### Search for the biaxial strain in the (0001) plane that gives LiRhO2 (R-3m) a target elastic constant C13

At which biaxial strain in the (0001) plane does LiRhO2 (R-3m) have an elastic constant C13 of 93.76 GPa? A deviation of up to 0.90 GPa is accepted. The search uses PBEsol calculations run in Quantum ESPRESSO. The set of accessible settings is limited to -3, -2, -1 and 0 %.

Run 1: 0 %. Result: 75.62 GPa. Run 1 used the outermost setting. The value was below the target. Settings past this end do not exist. The search therefore continues inward with -1 %. This run gives 81.85 GPa. A linear estimate from the last two runs gives about -2.9 %. The closest setting available is -3 %. The run there gives 94.29 GPa. This value is within the tolerance around the target of 93.76 GPa. The search is complete after three runs.